At which strain along [010] under uniaxial stress does the mean nearest-neighbour distance of TaW2 (Fmmm) reach 2.7539 Å, within 0.0002 Å? Calculations with PBE in VASP answer this question. At present, runs can be set up at -0.75, 0, +0.75 and +1.5 % only.

With the first setting, 0 %, the value is 2.7532 Å. With the value below the target and only one run so far, a second run at −0.75 % is needed. It yields 2.7544 Å. No setting reaches the target. The results for the neighbouring settings −0.75 % and 0 % lie on either side of 2.7539 Å, but neither is within the tolerance. Closest is −0.75 %, at 2.7544 Å. A straight line between the two results crosses 2.7539 Å at about −0.44 %.